10 aluminium-doped crystals that contain nitrogen are candidates. Goal: maximum gap near the Fermi level 4.234 eV within 0.100 eV. The maximum gap near the Fermi level of each is computed in turn with PBE in VASP.

Previously calculated changes in volume per atom of the candidates are as follows.

```
candidate  crystal structure                                                              defect  change in volume (%)
Ga2InN3                   R3                                          Al-doped, cell of 24 atoms                  -3.6
BN               zinc blende                                          Al-doped, cell of 54 atoms                   2.7
Sc5In3N8                  Cm                                          Al-doped, cell of 32 atoms                  -2.2
YScInN3                 I4mm                                          Al-doped, cell of 30 atoms                  -0.5
Ge3N4                  I-43d                                          Al-doped, cell of 28 atoms                   0.2
YSc2In2N5               R-3m                                          Al-doped, cell of 30 atoms                  -2.3
ZnSiN2                  P3m1                                          Al-doped, cell of 36 atoms                  -0.2
ScGaN2                  R-3m  Al-doped, +1% biaxial strain in the (0001) plane, cell of 28 atoms                  -0.3
Si3N4                 P6_3/m                                          Al-doped, cell of 28 atoms                   1.7
Sc3InN4               I4/mmm                                          Al-doped, cell of 32 atoms                  -2.3
```

Among aluminium-doped crystals that contain nitrogen, a larger change in volume per atom mostly goes with a larger maximum gap near the Fermi level, according to earlier results. The search uses this.

Starting with Al-doped ZnSiN2, the calculation gives 0.795 eV.

Below target. Al-doped BN, whose change in volume per atom is larger at 2.7 %, gives 4.274 eV.

Al-doped BN meets the target of 4.234 eV with 4.274 eV, after two runs.